The mean nearest-neighbour distance of NiSi2 (fluorite) was to be brought to 2.3090 Å, within 0.0003 Å, by choosing the thickness of a film with (111) faces. Each run used PBEsol in GPAW. Runs were possible only at 6.2, 9.3, 12.4 and 15.6 Å.

A first calculation at 12.4 Å returned 2.3188 Å. Too high, but one point did not fix the direction. A second run at 15.6 Å gave 2.3215 Å.

The value went the wrong way. The run at 9.3 Å, on the other side, gave 2.3098 Å. The direction was right, the step too small. The next run, at 6.2 Å, gave 2.3090 Å. The tolerance was met at this point, and the search for 2.3090 Å was complete.

The runs were carried out in the following order.

```
thickness (Å)  mean nearest-neighbour distance (Å)
12.4                                        2.3188
15.6                                        2.3215
9.3                                         2.3098
6.2                                         2.3090
```